# Among crystals that contain aluminium: which crystal has the maximum zone-centre phonon frequency without LO shift we need

Here we search 9 crystals that contain aluminium for a maximum zone-centre phonon frequency without LO shift of 930.18 cm⁻¹. The tolerance is 20.00 cm⁻¹. We calculate one candidate after the other with MACE-MPA-0+D3(BJ) in MACE 0.3.16. Earlier calculations give the bulk modulus of each candidate. Here they are.

\begin{tabular}{lr}
\hline
candidate & bulk modulus (GPa) \\
\hline
Al2Ge4O11 (P-1) & 46.87 \\
LaAlAu2O4 (C2/m) & 112.75 \\
Al4GaAs5 (Imm2) & 87.01 \\
BaZrAl2O6 (P4/mmm) & 183.03 \\
YAl3O6 (R-3) & 171.81 \\
BaTiAl2O6 (P4/mmm) & 182.97 \\
NbAlSi2O8 (I-4m2) & 242.60 \\
AlInO3 (C2/m) & 148.66 \\
Mg2Al3GaO8 (Cm) & 177.02 \\
\hline
\end{tabular}

Earlier results for crystals that contain aluminium link the two properties: a higher bulk modulus mostly comes with a higher maximum zone-centre phonon frequency without LO shift. This holds for crystals that contain aluminium, and we use it to guide the choice. Our first calculation is for YAl3O6. It gives 684.63 cm⁻¹. That is too low. So next we pick a crystal with a higher bulk modulus: NbAlSi2O8, at 242.60 GPa. It gives 1033.06 cm⁻¹. The result is too high. We move to a lower bulk modulus and take BaTiAl2O6 (182.97 GPa). It gives 922.90 cm⁻¹. This is the crystal we were looking for.